## The share of Si replaced by C required for a chosen density in Si (Ia-3)

In this exercise, the share of Si replaced by C is varied until the density of Si (Ia-3) equals 3.57 g/cm³ within 0.01 g/cm³. The values are calculated with PBE using GPAW 26.7.0. Runs may be carried out at 0, 12.5, 50, 75 and 100 %, and at no other settings.

At 75 %, the initial run gives 3.55 g/cm³.
This value is too low. One run alone cannot show which way to go, so we next calculate at 100 %, with the result 3.57 g/cm³.
This agrees with the target within the tolerance, and the search concludes.